# Point defects in crystals that contain bismuth screened for a given defect formation energy

The question is which of 9 point defects in crystals that contain bismuth has a defect formation energy of 3.32 eV, within 0.10 eV. The defect formation energy is calculated for one candidate at a time with PBE+D3(BJ) in Quantum ESPRESSO. For reference, maximum shift of a host atom is listed below for all candidates, taken from calculations made earlier.

| candidate | crystal structure | defect | max. shift of a host atom (Å) |
|---|---|---|---|
| BiF5 | I4/m | Bi vacancy, cell of 23 atoms | 2.22 |
| Bi5SbTe5Se | P3m1 | Bi vacancy (site 1 of 5), cell of 35 atoms | 0.21 |
| CuBiSCl2 | Cmcm | S interstitial, cell of 31 atoms | 1.08 |
| BiTe | P-3m1 | B interstitial, cell of 37 atoms | 0.42 |
| LiBiO2 | Pmm2 | O vacancy (next to 2 Li), +4.5% biaxial strain in the (100) plane, cell of 31 atoms | 0.31 |
| Bi2SbTe3 | P3m1 | Sb vacancy (site 2 of 2), cell of 35 atoms | 0.17 |
| BiSe | P-3m1 | Se vacancy (site 3 of 3), cell of 35 atoms | 0.17 |
| Bi2Te3 | R-3m | Bi interstitial, −2.25% biaxial strain in the (0001) plane, cell of 36 atoms | 0.30 |
| BiSbTe2Se | R3m | Sb-on-Se antisite, cell of 35 atoms | 0.08 |

For point defects in crystals that contain bismuth, earlier results indicate that the defect formation energy is mostly higher when the maximum shift of a host atom is larger. This trend was applied when selecting candidates. For the Bi interstitial in Bi2Te3, the first candidate, a defect formation energy of 2.96 eV is calculated. Since the value is too low, a larger maximum shift of a host atom is looked for. The B interstitial in BiTe (0.42 Å) is chosen and gives 3.26 eV. The search is complete at this point. The crystal sought is this one, found after two runs.